Setting the volume per atom of LaPt5 (P6/mmm) through the strain along [1-100] under uniaxial stress

The question is at which strain along [1-100] under uniaxial stress the volume per atom of LaPt5 (P6/mmm) reaches 18.64 Å³, within 0.01 Å³. I answer it with r2SCAN calculations in VASP. The available runs cover -1.6, -0.8, 0, +0.8 and +1.6 %, with nothing in between.

My first run is at 0 %. It gives 18.70 Å³. At this point the result is too high, and stretching a crystal usually gives it more volume. That points to −1.6 %, and the run there gives 18.59 Å³. Drawing a straight line through the last two results, I expect the target near −0.87 %. I run the nearest available setting, −0.8 %, and get 18.64 Å³. It falls within the tolerance, which ends the search after three runs.